We have been determining, by calculation with rev-vdW-DF2 in CP2K 2026.2, which biaxial strain in the (110) plane gives PbTe (rock salt) a volume per atom of 35.73 Å³ to within 0.03 Å³. The calculations could only be carried out at -1.5, -1, -0.5 and 0 %, so the answer has to be read from these settings.

At 0 %, the first calculation returned 35.97 Å³. The value obtained so far was too high, and since stretching a crystal usually gives it more volume, the search moved to −1 %, which gave 35.50 Å³. A straight line through the last two runs reaches the target at about −0.51 %. The nearest available setting is −0.5 %, and the run there gave 35.74 Å³. This lies within the tolerance, so the search ended here after three runs.